In this exercise, the transverse speed of sound of 9 crystals of space group Pm-3m is calculated one candidate at a time, using PBEsol in VASP, until one comes within 0.080 km/s of 2.842 km/s.

Earlier calculations give the mean nearest-neighbour distance of each candidate, as listed in the table below.

```
candidate  mean nearest-neighbour distance (Å)
K4HCl3                                   3.084
Lu3TiH8                                  1.993
InFe3C                                   2.065
Li3AgBr4                                 2.767
ZnFe3C                                   2.018
Sr3SnO                                   2.761
ZrTi3N4                                  2.158
Cs3RbBr4                                 3.564
ScCo3C                                   2.036
```

For crystals of space group Pm-3m, previous calculations suggest that as the mean nearest-neighbour distance rises, the transverse speed of sound tends to fall. We choose the next candidate on that basis. First, ScCo3C is calculated, giving a transverse speed of sound of 3.861 km/s. To bring the value down, we pick a crystal with a larger mean nearest-neighbour distance: Sr3SnO, at 2.761 Å. This gives 2.806 km/s. The target of 2.842 km/s is met within the tolerance, so this is the crystal we wanted.